# Setting the maximum atomic spin moment of Fe2P (P4/nmm) through the choice of share of Fe replaced by Mn

At which share of Fe replaced by Mn does the maximum atomic spin moment of Fe2P (P4/nmm) come to 2.069 μB, within 0.100 μB? This is determined with AM05 in VASP 6.6.1. Before the calculations, each structure was relaxed with PBE. Calculations are available only at 0, 6.25, 12.5 and 25 %.

The calculation at 25 % comes first and gives 2.756 μB. The first run used an extreme setting and gave a value above the target, so only settings on one side remain. The next is 12.5 %, which gives 2.493 μB. Since the last step fell short, the run at 0 %, further in the same direction, follows and gives 1.758 μB. A straight line through the last two runs reaches the target at about 5.3 %. The nearest available setting, 6.25 %, gives 2.395 μB. Between the neighbouring settings 0 % and 6.25 % the result passes the target of 2.069 μB, yet neither run is within tolerance. The nearest result is 1.758 μB, from 0 %. Interpolating linearly gives about 3.1 % for the target.